I wanted to find the share of Si replaced by Sn at which the lattice parameter c of HfTiSi2Ge2 (F222) reaches 8.8948 Å, within 0.0050 Å, using PET-MAD-S 1.6 calculations in UPET. In this setup, runs are possible only at 0, 8.33, 12.5 and 25 %.

At 25 %, the first result was 8.9427 Å.
I started at the end of the available range and got a value that was too high. That leaves only the settings on one side, and I continued with 8.33 %, which gave 8.8839 Å.
A straight line through the last two runs reaches the target at about 11.4 %. The nearest available setting is 12.5 %, which gave 8.8971 Å.
The result lies within the tolerance of the target, so no further runs are needed.